I want the pressure that brings the band gap of Ga2CuAuO4 (P-6m2) to 0.367 eV, within 0.007 eV, and I find it through PBEsol calculations in SIESTA. Only the following settings can be used for a run: 0, 3, 6 and 9 GPa.

Starting at 0 GPa, I get 0.274 eV. Run one was made at the extreme setting and fell short of the target. With the remaining settings all on one side, 6 GPa came next. Its result was 0.354 eV.

The change helped but not enough. Going on to 9 GPa, I get 0.389 eV. This search found no setting within the tolerance. The target, 0.367 eV, lies between the results of the neighbours 6 GPa and 9 GPa. I keep 6 GPa as the closest, with 0.354 eV, and a linear estimate between the two gives about 7.1 GPa.